For Sc2Te2Se (P-6m2), the biaxial strain in the (0001) plane giving a strain normal to the plane of 0.39 % (within 0.04 %) is determined by PBE calculations in ABINIT 10.8.3. Results can be obtained for -2, -1, +1 and +2 %, but not for intermediate or other settings.

The run at -1 % comes first and gives 0.19 %. Because a crystal that is stretched in a plane usually gets thinner across it, a value that is too low points to the next setting, -2 %. It gives 0.39 %. This satisfies the target within tolerance, and the search ends.